Finding the biaxial strain in the (001) plane that gives GeSnO4 (Cmmm) a desired maximum zone-centre phonon frequency without LO shift

Calculations with PBEsol in GPAW 26.7.0 are used to determine the biaxial strain in the (001) plane at which GeSnO4 (Cmmm) reaches a maximum zone-centre phonon frequency without LO shift of 765 cm⁻¹, allowing a deviation of 3 cm⁻¹. Calculations are available only at 0, +1, +2 and +3 %, so the answer can be given only in terms of these settings.

The first setting tried is +2 %, which gives 747 cm⁻¹. With the value too low and only one point available, it is unclear which way the setting should move, so a further run is made at +1 %, where the result is 765 cm⁻¹. This lies within the tolerance of the target, and the search therefore ends here.